Locating the biaxial strain in the (0001) plane at which MgZnTe2 (P3m1) attains a given band gap

To establish the biaxial strain in the (0001) plane that gives MgZnTe2 (P3m1) a band gap of 1.426 eV (tolerance 0.009 eV), a series of PBE calculations was performed with Elk 10.4.9. Prior to these calculations, all structures were relaxed with PBEsol. Runs are available at -1.6, -0.8, 0, +0.8 and +1.6 % and at no other settings.

The first calculation, at 0 %, gave 1.351 eV.

The result lies below the target. To establish the trend, a second point was calculated at +0.8 %, giving 1.306 eV.

A linear estimate based on the last two runs places the target near −1.33 %. We therefore calculated at −1.6 %, the closest available setting, and obtained 1.422 eV.

The result is within the tolerance, and no further runs were needed. In total the search took three runs.